This search looks for the volume per atom that brings the pressure of CaS (rock salt) to -1.7 GPa within 0.2 GPa. All runs use BLYP+D3(BJ) in VASP. The available settings are 21.178, 21.619, 22.609 and 22.979 Å³, and runs at settings in between are not possible.

The first run, at 22.609 Å³, gives -1.3 GPa. So far the result is too high. It is known that a smaller volume means a higher pressure. Following this, the search moves to 22.979 Å³ and obtains -2.3 GPa. At this point the search stops with no setting inside the tolerance. For the neighbours 22.609 Å³ and 22.979 Å³ the results enclose -1.7 GPa, and the nearer one is 22.609 Å³, with -1.3 GPa. Drawing a straight line between the two results gives about 22.76 Å³ for the target.